### On the biaxial strain in the (001) plane required for a prescribed mean nearest-neighbour distance of Si3Ge4Sn (Amm2)

The question addressed here is at which biaxial strain in the (001) plane the mean nearest-neighbour distance of Si3Ge4Sn (Amm2) reaches 2.445 Å, within 0.002 Å. It is answered by PBEsol calculations in VASP. The set of settings at which runs are possible is limited to -1.2, 0, +1.2 and +2.4 %.

At −1.2 %, the first calculation yields 2.412 Å.

The current value is too low. It is known that stretching a crystal usually moves its atoms apart. The search therefore moves to +1.2 %, which yields 2.433 Å.

From a linear estimate based on the last two runs, the target lies at about +2.6 %. The next run is therefore made at +2.4 %, the nearest available setting, and gives 2.444 Å.

The result is within the tolerance, so the search is complete after three runs.